The aim is to find the biaxial strain in the (0001) plane at which Al4C3 (R-3m) has a volume per atom of 11.629 Å³, within 0.020 Å³. The runs were made with MACE-MPA-0 in MACE. The choice is limited to -1, -0.5, 0, +0.5 and +1 %, since these are the only settings at which runs can be made.

Starting at -0.5 %, the calculation gives 11.559 Å³.

Here the value is too low, and stretching a crystal usually gives it more volume. This points to +0.5 % as the next setting, which yields 11.723 Å³.

The last two results, joined by a straight line, reach the target at about -0.07 %. A run at 0 %, the nearest setting, gives 11.641 Å³.

The target, 11.629 Å³, is reached within the tolerance, so the search ends.